### Thickness of a film with (001) faces as a handle on the electron affinity of MgF2 (rutile)

The question is at which thickness of a film with (001) faces the electron affinity of MgF2 (rutile) reaches 2.136 eV, within 0.010 eV. I answered it with rVV10 calculations in VASP 6.6.1. The atomic positions and cells were relaxed with PBEsol first, and the calculations here were run on those structures. The calculations can only be done at 4.6, 7.6, 10.7 and 13.7 Å. Any answer has to come from that set.

Starting at 4.6 Å, the result is 2.294 eV. That first value was too high, and because it came from the setting at the edge of the range, there's just one direction left to try. 7.6 Å came next and gave 2.213 eV. That moved the right way but not far enough, so the next run is further on, at 13.7 Å. It gives 2.100 eV. The target lies between the results at 7.6 Å and 13.7 Å, so the next run is at 10.7 Å, in between. It gives 2.136 eV. That's within the tolerance, so the search is done.